The question is which strain along [0001] under uniaxial stress gives Li (R-3m) a minimum optical phonon frequency of 102.3 cm⁻¹, allowing a deviation of 0.7 cm⁻¹. I answer it with UPET 0.3.1, at the PET-MAD-S 1.6 level. Calculations can be done at -1, 0, +1 and +2 % and at no other settings.

The first run, at −1 %, gives 116.1 cm⁻¹. I began at an extreme setting, and the value came out too high. That leaves the settings on a single side, and of these I take +1 % next. The result is 106.8 cm⁻¹.

A linear estimate from the last two runs puts the target near +2.0 %. I run at +2 %, the closest available setting, and get 102.2 cm⁻¹. The result falls inside the tolerance, and I stop the search at this point.